## Finding the biaxial strain in the (001) plane that gives Sr2Sb2S3O2 (C2/m) a chosen minimum direct gap

The question is: what biaxial strain in the (001) plane brings the minimum direct gap of Sr2Sb2S3O2 (C2/m) to 1.20 eV, to within 0.01 eV? The calculations use LDA in VASP 6.6.1. The structures used here are not relaxed with the same method. They were relaxed earlier with r2SCAN. For this question, the set of allowed settings is fixed: -2.4, -1.2, 0, +1.2 and +2.4 %.

The first setting tried is 0 %, which gives 1.09 eV. Too low. A single run does not say which way to change the setting, so the next run is at -1.2 %. It gives 1.14 eV. A straight line through the last two runs reaches the target at about -2.6 %. The nearest available setting is -2.4 %, and it gives 1.20 eV. No further runs are needed, because this value is within the tolerance. In total, the search took three runs.

All runs from this section are collected in the following table, in the order they were carried out.

| strain (%) | minimum direct gap (eV) |
|---|---|
| 0 | 1.09 |
| -1.2 | 1.14 |
| -2.4 | 1.20 |